## Which of the crystals of space group I-4m2 has the wanted minimum direct gap

The task is to find which of 8 crystals of space group I-4m2 has a minimum direct gap of 1.054 eV, give or take 0.070 eV. Each candidate is calculated in turn with HSE06, using the unnamed code. The atomic positions and cell shapes come from an earlier relaxation with r2SCAN, a different method from the one used for the values themselves. The mean atomic mass needs no new calculation, since it is known for every candidate. Here it is.

```
candidate,mean atomic mass (u)
In2CuAsSe2,87.67
AlGa2In2Sb5,100.49
AlGa2In2P5,55.09
Ti2SiGeO8,27.04
In2AgAsSe2,95.06
AlGa2In2N5,46.61
GaIn2N3,56.90
AlGa2In2As5,77.07
```

For crystals of space group I-4m2, earlier results suggest a useful rule: where the mean atomic mass is higher, the minimum direct gap is mostly smaller. This helps decide which candidate to try. We start with AlGa2In2P5. Its minimum direct gap is 2.210 eV. To bring the value down toward the target, we take In2CuAsSe2, with a higher mean atomic mass of 87.67 u. Its result is 0.475 eV. Following a straight line through the latest pair of results gives a mean atomic mass of about 76.80 u. At 77.07 u, AlGa2In2As5 is the closest candidate left, and it gives 1.092 eV. With this, the target of 1.054 eV is met within the tolerance, and the search among the crystals is over.